To find the biaxial strain in the (001) plane that brings the strain normal to the plane of CoNi2Cu (C2/m) to -1.08 % (tolerance 0.20 %), we ran a series of EAM calculations in LAMMPS 22 Jul 2025. Only the settings -2, -1, +1 and +2 % are accessible in the present set of runs.

We started at +2 %, which gives -1.99 %. At this stage the result was too low. It is known that a crystal that is stretched in a plane usually gets thinner across it, so +1 % was chosen next, giving -1.00 %. This lies within the tolerance, and the search for -1.08 % ended after two runs.